The share of W replaced by Ta at which W (bcc) reaches a chosen elastic constant C12

We look for the share of W replaced by Ta that brings the elastic constant C12 of W (bcc) to 197 GPa, allowing a deviation of 7 GPa. Each run uses PET-OMAD-S in UPET. Runs are possible at 0, 12.5, 87.5 and 100 % and at no other setting.

A first run is made at 100 %, and it gives 163 GPa. Next comes 12.5 %, which gives 209 GPa. It is chosen because the first run, made at the extreme setting, gave a value that was too low, so only settings on the opposite side are left to try. Between 12.5 % and 100 % the value passes the target, so 87.5 % is chosen next. The result is 175 GPa. The closest result is the one for 12.5 %, at 209 GPa, but it is still outside the tolerance. The target of 197 GPa lies between the results for the neighbouring settings 12.5 % and 87.5 %, and a straight line between those two results reaches it at about 39 %.

The table below lists every run described above, in the order in which it was made.

```
share replaced (%)  C12 (GPa)
100                       163
12.5                      209
87.5                      175
```